### Zn4Cd2Te3S3 (Cm): dependence of the density on share of Te replaced by Se

Target: a density of 5.15 g/cm³ (tolerance 0.02 g/cm³) for Zn4Cd2Te3S3 (Cm), adjusted through the share of Te replaced by Se. Method: r2SCAN, the unnamed code. Within this data set, the setting takes the values 0, 33.3, 66.7 and 100 % only.

Starting at 66.7 %, the calculation gives 5.03 g/cm³. The value is too low. To determine the direction of change, a second run at 33.3 % was made, which gives 5.10 g/cm³. A linear estimate based on the last two runs gives about 9 %. Of the available settings, 0 % is closest. It yields 5.19 g/cm³. Neither 0 % nor 33.3 %, which are neighbouring settings, gives a result within the tolerance of the target, although the target of 5.15 g/cm³ lies between their results. The closer of the two is 0 %, at 5.19 g/cm³. The target would be reached at about 15 % on a straight line between them.

The complete set of runs, in the order performed, is given in the following table.

```
share replaced (%)	density (g/cm³)
66.7	5.03
33.3	5.10
0	5.19
```